### Which of the crystals that contain lead reaches a given effective hole mass

This part of the data set asks which of 9 crystals that contain lead has an effective hole mass of 1.145 mₑ, within 0.080 mₑ. The effective hole mass is calculated for one candidate at a time with LDA (VWN) in FLEUR MaX-R8.1. Structural relaxation was done beforehand with PBE, and the values here were calculated on those structures.

Earlier calculations give the band gap for every candidate, as shown in the following table.

```
candidate         structure  band gap (eV)
PbBrCl                 Cmmm            2.5
Ca3PbF8               Pm-3m            4.9
Mg3PbF8               Pm-3m            4.0
Sr3PbF8               Pm-3m            5.0
PbCl2                rutile            2.9
Cs2HgPbF6            P4/mmm            0.4
Zn5PbS6                P3m1            0.6
CsPbBr3    cubic perovskite            1.6
PbBr2                rutile            2.4
```

The choice of candidates is guided by earlier results for crystals that contain lead. In these, a larger band gap has mostly come with a larger effective hole mass. Mg3PbF8 is calculated first, with a result of 2.113 mₑ. The last result is too high, so a crystal with a smaller band gap is next: PbBr2, whose band gap is 2.4 eV. It gives 1.159 mₑ. With this result the search is complete. It took two runs in total.